At which strain along [11-20] under uniaxial stress does the volume per atom of ZnS (wurtzite) reach 19.264 Å³, within 0.010 Å³? Calculations with PBEsol in Quantum ESPRESSO 7.5 can answer this. Runs were possible at a fixed set of settings only. These were -1.2, 0, +1.2 and +2.4 %.

The first run is at +2.4 %. It gives 19.352 Å³. The current value is too high. Here the physics helps, since stretching a crystal usually gives it more volume. The next setting is therefore +1.2 %. It gives 19.266 Å³. This is close enough to the target of 19.264 Å³. The search stops after two runs.